# Tuning the mean nearest-neighbour distance of Al2Au (antifluorite) by pressure

We want the pressure at which Al2Au (antifluorite) has a mean nearest-neighbour distance of 2.5784 Å, with a tolerance of 0.0050 Å. Each run is an MS2 calculation in GPAW 26.7.0. The available settings are 0, 4, 8, 12 and 16 GPa. Values between them cannot be run.

The first setting tried is 0 GPa, which gives 2.6046 Å.
The next run uses 8 GPa and gives 2.5530 Å. This choice follows from two facts: the value so far is too high, and pressure usually brings the atoms closer together.
A linear estimate from the last two runs puts the target near 4.1 GPa. We use the closest available setting, 4 GPa. It gives 2.5769 Å.
This lies within the tolerance around the target, and the search is complete after three runs.

The runs described in this section appear in the table below, in the order in which they were carried out.

| pressure (GPa) | mean nearest-neighbour distance (Å) |
|---|---|
| 0 | 2.6046 |
| 8 | 2.5530 |
| 4 | 2.5769 |